We want the pressure at which LiH3CO3 (Pna2_1) has a density of 1.68 g/cm³, give or take 0.01 g/cm³. I used r2SCAN+D3(BJ) in VASP 6.6.1 to find it. The settings available to me are 0, 1, 2 and 4 GPa, and nothing in between.

At 0 GPa, the first result is 1.61 g/cm³.

The current value is too low. The relevant fact here is that pressure raises the density. Following it, the next setting is 2 GPa. That run gives 1.74 g/cm³.

From the last two runs, a linear estimate gives about 1.1 GPa. The closest available choice is 1 GPa. The result there is 1.67 g/cm³.

At 1 GPa I get 1.67 g/cm³, which is within tolerance. That ends the search after three runs.